## HfPbO3 (Amm2): choosing the biaxial strain in the (100) plane to reach a target volume per atom

The question here is at which biaxial strain in the (100) plane the volume per atom of HfPbO3 (Amm2) reaches 13.967 Å³, within 0.030 Å³. We answer it with r2SCAN calculations in VASP. For this question the available settings are -1.2, 0, +1.2 and +2.4 %. Intermediate values cannot be run.

The first run, at 0 %, gives 14.182 Å³.
The result so far is too high, and stretching a crystal usually gives it more volume. On that basis the search continues with −1.2 %, which returns 13.953 Å³.
The run at −1.2 %, with 13.953 Å³, is within tolerance, so −1.2 % is the answer. In total we needed two runs.